### Search over pressure for the target lattice parameter a of TiN (rock salt)

This search looks for the pressure at which the lattice parameter a of TiN (rock salt) comes to 4.2114 Å, within 0.0010 Å, using r2SCAN in the unnamed code. For this question, the workflow performs runs at 0, 1.5, 3 and 4.5 GPa and at no intermediate setting.

We start at 0 GPa and obtain 4.2324 Å. The current result is too high, and pressure usually shortens the lattice parameters. The next run therefore uses 1.5 GPa and yields 4.2254 Å. A linear estimate from the last two runs puts the target near 4.5 GPa. We run at 4.5 GPa, the closest available setting, and obtain 4.2116 Å. The result matches the target of 4.2114 Å within the tolerance, and the search stops after three runs.